Density screening across crystals of space group Pm-3n

The aim is to find, among 14 crystals of space group Pm-3n, one with a density of 15.62 g/cm³ (tolerance 0.30 g/cm³). Each candidate is calculated in turn with LDA in GPAW. The mean atomic mass of each candidate is already known:

| candidate | mean atomic mass (u) |
|---|---|
| Mo3Ge | 90 |
| Mo3Si | 79 |
| Ta3Sb | 166 |
| Nb3In | 98 |
| MgO | 20 |
| PtMo3 | 121 |
| Nb3Pb | 121 |
| Nb3Au | 119 |
| V3Rh | 64 |
| Nb3Ge | 88 |
| V3Si | 45 |
| Nb3Hg | 120 |
| Zr3Hg | 119 |
| V3Ga | 56 |

In crystals of space group Pm-3n, the mean atomic mass and density have mostly moved together in earlier results: a higher mean atomic mass, a higher density. That is used to pick the next candidate.

I started with Mo3Si. Result: 9.33 g/cm³.

Below target, so the next candidate has a higher mean atomic mass: Ta3Sb at 166 u. It gives 15.74 g/cm³.

That is close enough to 15.62 g/cm³ to be within the tolerance, so this crystal is the one sought.